The question is which pressure brings the lattice parameter b of CrBr2 (C2/m) to 3.60 Å, within 0.01 Å. Calculations with rVV10 in the unnamed code answer it. Runs are possible only at 0, 1.5, 3 and 6 GPa.

Starting at 0 GPa yields 3.67 Å. The value so far is too high. It is known that pressure usually shortens the lattice parameters. This points to 1.5 GPa. The run there gave 3.65 Å. Fitting a straight line to the last two points puts the target at about 5.2 GPa. The run at 6 GPa, the nearest option, gives 3.60 Å. This matches the target within the tolerance. The search ends here.